My goal was a mean nearest-neighbour distance of 2.225 Å for KZnF3 (cubic perovskite), within 0.001 Å, by adjusting the strain along [001] under uniaxial stress. I did the calculations in UPET at the PET-OMat-S level. Any run I do has to be at one of -2.25, -1.5, -0.75 and 0 %, as no other settings are possible.

The first calculation was at 0 %. It came out at 2.236 Å. The last result was too high, and since stretching a crystal usually moves its atoms apart, −0.75 % was the sensible next setting. That run gave 2.230 Å. The last two runs, joined by a straight line, point to about −1.37 %. I went with −1.5 %, the closest I could do, which gave 2.225 Å. That falls within the tolerance, so I did not need further runs. It took three runs in all.